### Biaxial strain in the (0001) plane as a means of setting the density of WMoSi2C4 (P3m1)

Calculations with PBEsol in GPAW 26.7.0 are used to locate the biaxial strain in the (0001) plane at which the density of WMoSi2C4 (P3m1) reaches 6.95 g/cm³ to within 0.01 g/cm³. Runs are limited to -1, -0.5, 0, +0.5 and +1 %, and no intermediate settings are available.

Starting at -1 %, we obtain 7.09 g/cm³. So far the value is too high. It is known that stretching a crystal usually lowers its density. The search therefore moves to 0 %, which gives 6.99 g/cm³. The last two results define a straight line that meets the target at about +0.40 %. At +0.5 %, the nearest setting available, the value is 6.95 g/cm³. The deviation from the target is now within the tolerance. In all, three runs were made.